Biaxial strain in the (0001) plane required for a target strain normal to the plane in Zr2HfTi2N5 (R3m)

Goal: a strain normal to the plane of −0.669 % for Zr2HfTi2N5 (R3m), within 0.100 %, set by biaxial strain in the (0001) plane. All runs are MACE-MPA-0 calculations in MACE. Only the following settings are available for runs: -1.5, -0.75, +0.75 and +1.5 %.

Run 1 is at +1.5 %: −1.244 %.
The value is too low. Since a crystal that is stretched in a plane usually gets thinner across it, the next run uses +0.75 %, which gives −0.632 %.
With this result inside the tolerance, the search ends. It took two runs.